### The band gap across crystals that contain magnesium and how to hit a target

Using Quantum ESPRESSO with PBEsol, we calculate the band gap of 9 crystals that contain magnesium one at a time until one comes within 0.070 eV of 0.613 eV. For reference, the following table lists the formation energy of each candidate, taken from earlier calculations.

```
candidate          formation energy (eV/atom)
SrMgTeSe (R3m)                         -1.417
Mg3SiGe2N6 (P31c)                      -0.645
Mg2ZnCdO4 (C2/m)                       -1.951
MgAg2GeS4 (Aem2)                       -0.540
Mg2ZnCd2CuO6 (Cm)                      -1.491
MgAg3 (I4/mmm)                         -0.173
MgAg2GeS4 (Ama2)                       -0.538
MgO (R3m)                              -2.662
MgZn3Hg2O6 (C2)                        -1.223
```

The choice is guided by earlier results for crystals that contain magnesium: those whose formation energy is higher mostly have a band gap that is smaller.

1. First up is MgO, which gives 3.445 eV.
2. Since the result is above the target, the next candidate should have a higher formation energy. We pick Mg3SiGe2N6 (-0.645 eV/atom), which gives 0.571 eV.

That settles it: this is the crystal the search set out to find.